The band gap of AlPO4 (P3_121) depends on the biaxial strain in the (0001) plane. We look for the setting that gives 5.75 eV, within 0.01 eV. Each run uses PBE in SIESTA 5.4.2. The crystal structures come from an earlier relaxation with PBEsol. Only a fixed set of settings is available: -1.6, -0.8, 0, +0.8 and +1.6 %.

Run one uses 0 % and yields 5.72 eV.

This is below the target. We do not yet know the direction, so a second run at -0.8 % follows. It yields 5.76 eV.

This lies within the tolerance of the target, so the search ends.

To hit 5.75 eV exactly, the setting would be about -0.600 %, by interpolation between the runs.